**A crystal with the wanted volume per atom among crystals that contain lithium**

Goal: find which of 10 crystals that contain lithium has a volume per atom of 26.979 Å³, within 0.600 Å³. Candidates are calculated one at a time with LDA in GPAW.

Each candidate's mean atomic mass is known beforehand:

```
candidate          structure  mean atomic mass (u)
LiWO3       cubic perovskite                  47.8
BaSrLi2P2               Imm2                  50.1
Li3HF2                  C2/c                  10.0
BaLiBi                 P-6m2                 117.8
LiZn                   Fd-3m                  36.2
Li2Zn4PdPt              R-3m                  72.1
Li2TiAl              Heusler                  22.2
NaLiSe                P4/nmm                  36.3
Li2CN2                I4/mmm                  10.8
LiTlGe          half-Heusler                  94.6
```

In earlier results for crystals that contain lithium, the volume per atom is mostly larger where the mean atomic mass is higher. This is used to pick candidates.

Starting with Li3HF2, we obtain a volume per atom of 7.769 Å³. The value falls short, so we choose a higher mean atomic mass. LiTlGe, with 94.6 u, gives 21.192 Å³. Below target. The next candidate, BaLiBi, has a higher mean atomic mass of 117.8 u and gives 31.357 Å³. The search has ended without a match. The results so far and the search rule put the wanted mean atomic mass between 94.6 u and 117.8 u, but no untried candidate falls in that range. The closest result came from BaLiBi, with 31.357 Å³.